Using the unnamed code and HSE06, we look for the strain along [111] under uniaxial stress at which the calculated mean nearest-neighbour distance of CoSi2 (fluorite) equals 2.2830 Å, allowing a deviation of 0.0020 Å. The calculations in this exercise can only be run at the following settings: -3, -2, -1 and 0 %.

Our first run is at 0 %, and it comes out at 2.2935 Å. Our current result is too high, and we know that stretching a crystal usually moves its atoms apart. This tells us which side of the range to search, and the next run, with -2 %, gives 2.2713 Å. Fitting a straight line through the last two runs, we expect the target at about -0.9 %, so the next run is at -1 %, the nearest possible setting. It gives 2.2827 Å. This lies within the tolerance of the target, so the search ends here.

Here are all the runs from this section, listed in the order they were carried out.

```
strain (%)  mean nearest-neighbour distance (Å)
0                                        2.2935
-2                                       2.2713
-1                                       2.2827
```